To find the pressure that brings the density of Na2HgGeO4 (Pmm2) to 6.90 g/cm³ within 0.02 g/cm³, runs with PBEsol in VASP are made at several settings. Runs could be performed at 0, 1.5, 3 and 4.5 GPa and at no other settings.

A first calculation at 0 GPa gives 6.66 g/cm³. The value so far was too low. Since pressure raises the density, the next run moved to 1.5 GPa, which gave 6.76 g/cm³.

Drawing a straight line through the last two results puts the target near 3.6 GPa, so the next run is at 3 GPa, the closest setting available. It gives 6.85 g/cm³. By a linear estimate from the last two runs, the target lies at about 3.8 GPa. At 4.5 GPa, the nearest setting available, the value is 6.93 g/cm³. Between 3 GPa and 4.5 GPa, which are neighbours among the available settings, the target of 6.90 g/cm³ is crossed, yet both results miss the tolerance. Of these, 4.5 GPa comes closest at 6.93 g/cm³. Linear interpolation places the target near 3.9 GPa.